We look for the thickness of a film with (110) faces at which WGe2 (I4/mmm) has a surface energy of 1.48 J/m², within 0.01 J/m². The runs use PET-MAD-S 1.6 in UPET. The available settings are 7, 9.4, 11.7 and 14 Å. No other settings can be run.

A first calculation at 7 Å returns 1.57 J/m². The first run used an end setting and gave a value that was too high. Only settings on one side remain. The next is 11.7 Å, which gives 1.50 J/m². That is closer, but not there yet. Going further, to 14 Å, gives 1.48 J/m². That is close enough to 1.48 J/m². The search stops after three runs.